An ionisation energy of 7.0 eV, within 0.1 eV, is the target for a search among 8 films with (101) faces. Each candidate is calculated in turn with PBE in Quantum ESPRESSO 7.5.

Values of mean nearest-neighbour distance from earlier calculations are available for all candidates. They are given below.

| candidate | crystal structure | film | mean nearest-neighbour distance (Å) |
|---|---|---|---|
| Bi2SeO2(101) | I4/mmm | 3.7 Å | 2.30 |
| La2TeO2(101) | I4/mmm | 11.8 Å | 2.53 |
| SrCo2As2(101) | I4/mmm | 3.8 Å | 2.45 |
| CaCdF4(101) | P4/mmm | 6.4 Å | 2.35 |
| Bi2TeO2(101) | I4/mmm | 3.8 Å | 2.34 |
| BaRu2As2(101) | I4/mmm | 4.0 Å | 2.62 |
| TiO2(101) | rutile | 5.0 Å | 1.80 |
| HfO2(101) | P4_2/nmc | 11.9 Å | 2.05 |

Earlier results for films with (101) faces show that those with a larger mean nearest-neighbour distance mostly have a lower ionisation energy. For films with (101) faces, this is used to guide the choice.

For La2TeO2(101), the first candidate, an ionisation energy of 2.7 eV is obtained. A smaller mean nearest-neighbour distance is sought because the last value is too low. The candidate TiO2(101) (1.80 Å) is taken and gives 7.0 eV. The target of 7.0 eV is met, so this is the crystal that was looked for.